Dependence of the effective hole mass of Al2GaInSe6 (single layer) on the biaxial strain in its plane

At what biaxial strain in its plane does the effective hole mass of Al2GaInSe6 (single layer) come to 0.54 mₑ, within 0.01 mₑ? To find out, calculations were run with PBE in GPAW 26.7.0. Calculations are available only at the settings 0, +1.2, +2.4 and +3.6 %.

The initial run is made at +2.4 % and gives 0.57 mₑ. The value is above the target, and one result alone does not indicate the direction to go. A second run at +1.2 % gives 0.54 mₑ. Since this value is within the tolerance of the target value, no further runs are needed.